Target: a minimum direct gap of 2.016 eV, within 0.200 eV, from a pool of 14 crystals of three elements. Each run covers one candidate, using WC in FLEUR. Before these calculations, the crystal structures were relaxed with r2SCAN. Below, every candidate appears with its known mean atomic mass.

```
candidate                  mean atomic mass (u)
MgAgF3 (cubic perovskite)                 37.83
SrZn2N2 (P-3m1)                           49.28
Si3SnO8 (C2/m)                            27.58
Rb2SeCl6 (Fm-3m)                          51.40
Ag2HgI4 (I-4)                            131.99
KCaF3 (cubic perovskite)                  27.23
Ge5Te3Se2 (R-3m)                          90.39
LiLuO2 (I4_1/amd)                         53.48
MgZnO2 (P-4m2)                            30.42
Sc2AlN3 (Immm)                            26.49
TaClO2 (P4/mmm)                           62.10
AlGa3Sb4 (P-43m)                          90.40
ScAlO3 (R-3c)                             23.99
MgAl2O4 (spinel)                          20.32
```

Earlier results for crystals of three elements show that those with a higher mean atomic mass mostly have a smaller minimum direct gap. This guides the choice of candidates. A first run on LiLuO2 yields 3.915 eV. Too high. Moving to a higher mean atomic mass, we try Ge5Te3Se2 (90.39 u) and get 0.276 eV. The linear estimate from the last two results is a mean atomic mass of about 72.74 u. TaClO2, with 62.10 u, is nearest among those left and gives 2.131 eV. After three runs, TaClO2 gives 2.131 eV, which meets the target of 2.016 eV.